## Search over pressure for a target density in CoNi2S4 (spinel)

For CoNi2S4 (spinel), we look for the pressure that gives a density of 5.382 g/cm³ within 0.020 g/cm³, using PBEsol calculations in VASP 6.6.1. Runs are possible only at 0, 4, 8 and 12 GPa, and the search therefore stays within this set.

The first run, at 0 GPa, gives 5.126 g/cm³. The current value is too low. Since pressure raises the density, the search moves to 4 GPa, which gives 5.261 g/cm³.

A straight line through the last two runs reaches the target at about 7.6 GPa. The nearest available setting is 8 GPa, and it gives 5.386 g/cm³. This lies within the tolerance, and the search ends after three runs.